The task is to find which of 9 crystals that contain potassium has a Young's modulus of 65.8 GPa, within 2.0 GPa. The Young's modulus is calculated for one candidate at a time with SevenNet-0 in SevenNet.

Earlier calculations give the following values of volume per atom for the candidates.

```
candidate                 volume per atom (Å³)
K4TeO5 (P-1)                              17.7
KScZr2O6 (Pmm2)                           14.7
KSrTi2O6 (P4/mmm)                         12.3
RbKHfCl6 (F-43m)                          30.4
K2LiAlF6 (Fm-3m)                          12.7
K2CdH4 (I4/mmm)                           16.4
KMnF3 (cubic perovskite)                  15.5
K2Al2TeSO2 (Pmm2)                         22.8
K2PtC2 (P-3m1)                            24.6
```

Among crystals that contain potassium, a larger volume per atom has in earlier results mostly gone with a lower Young's modulus, and the choice is made accordingly.

The first candidate is K2CdH4, with a calculated Young's modulus of 31.6 GPa. With the value too low, the next choice is K2LiAlF6, whose volume per atom of 12.7 Å³ is smaller. The calculation gives 65.0 GPa. This meets the target within the tolerance, and the crystal sought is thus identified.